### Selecting a crystal from crystals of space group Cm by its effective hole mass

Goal: one of 12 crystals of space group Cm with an effective hole mass of 2.086 mₑ, within 0.080 mₑ. Candidates are calculated singly with PBEsol in Quantum ESPRESSO. The minimum direct gap of each candidate is known from earlier calculations and is listed below.

```
candidate	minimum direct gap (eV)
Si3GeC4	2.69
Al2In2BAs5	0.34
AlGaIn4P6	0.95
Al4Ga2As5P	1.03
NbVWO8	1.88
YAl4Ga3N8	2.64
NbVMoO8	1.58
Cs2Ge2Br3Cl3	0.75
MgPb3Se2S2	1.03
AlGaSe3	0.94
Ga4In2AsP5	0.51
Zn6Cd2SeS7	1.39
```

In earlier results for crystals of space group Cm, the effective hole mass was mostly larger when the minimum direct gap was larger. This guides the search.

I start with AlGaSe3, which gives 0.741 mₑ. Since this falls short, the next candidate should have a larger minimum direct gap. I choose NbVWO8, at 1.88 eV, and get 2.158 mₑ. This is the crystal I was looking for, so the search ends here.